To identify which of 8 crystals of space group I-42d has a formation energy of 0.26 eV/atom within 0.06 eV/atom, we compute the formation energy of individual candidates sequentially with r2SCAN in VASP. The mean nearest-neighbour distance of each candidate, known from earlier calculations, is listed below.

```
candidate  mean nearest-neighbour distance (Å)
SiSn3                                   2.8384
TiS2                                    2.2710
ZnSiAs2                                 2.3869
SiGe2Pb                                 2.4918
AgInTe2                                 2.8006
MgSiN2                                  1.8348
ZnCuO2                                  1.9614
Al2GeSe                                 2.4574
```

Among crystals of space group I-42d, previous calculations indicate that a larger mean nearest-neighbour distance generally accompanies a higher formation energy, and the selection is made accordingly.

1. For the first candidate, ZnCuO2, the calculation yields -1.06 eV/atom.
2. The result being too low, the search proceeds to AgInTe2, whose mean nearest-neighbour distance of 2.8006 Å is larger. It returns -0.38 eV/atom.
3. With the result too low, SiSn3 is selected for its larger mean nearest-neighbour distance (2.8384 Å). Its calculated value is 0.29 eV/atom.

Accordingly, this is the crystal in question, and the search ends here.